Identifying a crystal with a prescribed minimum direct gap among crystals of four elements

The question considered here is which of 15 crystals of four elements reaches a minimum direct gap of 1.45 eV to within 0.10 eV. Calculations in the unnamed code with r2SCAN address it, candidate by candidate. For each candidate, the formation energy has been determined in previous calculations, as summarised in the table below.

<table>
<tr><th>candidate</th><th>structure</th><th>formation energy (eV/atom)</th></tr>
<tr><td>YInAsN</td><td>P3m1</td><td>-0.925</td></tr>
<tr><td>HfSiSn2O8</td><td>Pm</td><td>-2.485</td></tr>
<tr><td>In4SbAsP2</td><td>I-42m</td><td>-0.316</td></tr>
<tr><td>Zn2GaIn3O8</td><td>R-3m</td><td>-1.793</td></tr>
<tr><td>SrZrAg2Te4</td><td>Cmm2</td><td>-0.862</td></tr>
<tr><td>Na2Al2SeS3</td><td>C2</td><td>-1.387</td></tr>
<tr><td>AlGaIn2P4</td><td>Cm</td><td>-0.491</td></tr>
<tr><td>La2CdSiO6</td><td>R-3</td><td>-3.001</td></tr>
<tr><td>HfGe2SnO8</td><td>I-4</td><td>-2.277</td></tr>
<tr><td>CaZr2PbO6</td><td>P4/mmm</td><td>-3.032</td></tr>
<tr><td>Li3PSe2S2</td><td>Fmm2</td><td>-0.966</td></tr>
<tr><td>MgCd4Te4Se</td><td>R3m</td><td>-0.693</td></tr>
<tr><td>Sc4InBAs6</td><td>P3m1</td><td>-0.627</td></tr>
<tr><td>KLuTi2O6</td><td>Amm2</td><td>-3.239</td></tr>
<tr><td>SiGeSn2O8</td><td>P2</td><td>-2.050</td></tr>
</table>

The choice of candidates draws on earlier results for crystals of four elements, which indicate that a higher formation energy mostly goes together with a smaller minimum direct gap.

Starting with Sc4InBAs6, the calculated minimum direct gap is 0.24 eV. Since the result falls short of the target, the next candidate is chosen with a lower formation energy. This is Na2Al2SeS3, with a formation energy of -1.387 eV/atom, and its calculation yields 4.06 eV. The straight line defined by the last two results reaches the target at a formation energy of approximately -0.868 eV/atom. The next calculation is therefore made for SrZrAg2Te4, whose formation energy of -0.862 eV/atom is closest, and gives 1.45 eV. As this value is within the tolerance of the target, the search is concluded, and this crystal is the one sought.